### Finding the biaxial strain in the (100) plane at which Zr2Hf5C7 (C2/m) has the required mean nearest-neighbour distance

At which biaxial strain in the (100) plane does the mean nearest-neighbour distance of Zr2Hf5C7 (C2/m) reach 2.254 Å, within 0.003 Å? This is answered with PET-OMAD-S calculations in UPET 0.3.1. Calculations can be carried out only at the following settings: -3, -2, -1 and 0 %.

The first run, at 0 %, gives 2.306 Å. Physically, stretching a crystal usually moves its atoms apart. The value so far being too high, the next run uses -1 % and produces 2.291 Å. Using a straight line through the last two runs, the estimate is about -3.5 %. The nearest setting, -3 %, yields 2.255 Å. This meets the target of 2.254 Å within the tolerance, and no further runs are needed after three runs.

In order of execution, the runs discussed so far are summarized below.

<table>
<tr><th>strain (%)</th><th>mean nearest-neighbour distance (Å)</th></tr>
<tr><td>0</td><td>2.306</td></tr>
<tr><td>-1</td><td>2.291</td></tr>
<tr><td>-3</td><td>2.255</td></tr>
</table>